Which of these 13 crystals of space group P4/mmm that contain palladium reaches a minimum optical phonon frequency of 187.0 cm⁻¹, within 6.0 cm⁻¹? We find out by running r2SCAN in VASP 6.6.1 on one candidate after another.

Here is the volume per atom for each candidate, taken from earlier calculations.

```
candidate,volume per atom (Å³)
NiPd2Sn,15.005
VPd,13.919
NiPd,12.937
AgPd2Sn,16.932
FePd,13.703
K2PdCl4,29.115
Rb2PdCl4,32.559
BaPd2Bi2,27.803
BaPd2Sb2,25.895
BaPd2P2,20.890
CoPdSi4,14.017
TaPd,16.108
MgPd,15.627
```

Earlier results give a guide for crystals of space group P4/mmm that contain palladium: when the volume per atom is larger, the minimum optical phonon frequency is mostly lower.

The first candidate is NiPd2Sn, and its minimum optical phonon frequency comes out as 107.6 cm⁻¹.

Below the target, so we choose NiPd, whose volume per atom of 12.937 Å³ is smaller, and obtain 187.5 cm⁻¹.

So this is the crystal we wanted, and the search ends here.